This workflow searches for the pressure that brings the minimum direct gap of V2O5 (Pmmn) to 3.34 eV (tolerance 0.01 eV). Each run is an HSE03 calculation in the unnamed plane-wave code. Before these calculations, all structures had been relaxed with PBE+D3(BJ). Only the settings 0, 0.5, 1 and 2 GPa are available for runs in this workflow.

Starting at 1 GPa gives a value of 3.27 eV.

Too low. A single run cannot indicate the direction of change, so we try 0 GPa next, which gives 3.33 eV.

The value of 3.33 eV at 0 GPa is within tolerance, so the search is complete after two runs.